At which biaxial strain in the (0001) plane does the in-plane stress of MoTeSe (P6_3mc) come to −2.048 GPa, within 0.200 GPa? This is answered with calculations using PBE+D3(BJ) in VASP. At settings other than -1, -0.5, +0.5 and +1 %, no runs could be done.

The first run, at +1 %, gives 1.798 GPa.

Up to this point the value was too high. It is known that more stretching needs more tensile stress, so the search moved to +0.5 % and obtained 0.916 GPa.

A linear estimate from the last two runs puts the target at about −1.18 %, so the next run is at −1 %, the nearest setting available. It gives −1.944 GPa.

The result lies close enough to −2.048 GPa to count as a match, and the search stopped here.